# Screening sheets that contain sulfur for a given minimum direct gap

The aim is to find which of 13 sheets that contain sulfur has a minimum direct gap of 2.7 eV, within 0.1 eV. The minimum direct gap is calculated for one candidate at a time with PBE+D3(BJ) in Quantum ESPRESSO 7.5.

The table below lists the mean nearest-neighbour distance of each candidate, taken from earlier calculations.

```
candidate                         form  mean nearest-neighbour distance (Å)
BiSbS2I2                  single layer                               2.7532
Al2SeS                    single layer                               2.3850
Sb2Te2S                   single layer                               2.8987
Bi2S3      parallel, S over a deeper S                               2.7764
Bi2S2O                        2 layers                               2.5042
Bi2TeSeS                      2 layers                               2.9410
InSb2S4Cl                     2 layers                               2.5519
In2S3                     single layer                               2.5827
InS                parallel, S over In                               2.5320
GeSnS4                        2 layers                               2.4617
In2SeS       parallel, S over a hollow                               2.5960
Bi2Se2S                       2 layers                               2.8741
SnBiSbS4                  single layer                               2.7666
```

Earlier results for sheets that contain sulfur show that those with a larger mean nearest-neighbour distance mostly have a smaller minimum direct gap. This was used to guide the choice.

The first calculation is for GeSnS4 and gives 1.1 eV.

Since the value is too low, the next candidate should have a smaller mean nearest-neighbour distance. Al2SeS (2.3850 Å) is chosen and gives 2.7 eV.

This crystal is therefore the one that was looked for.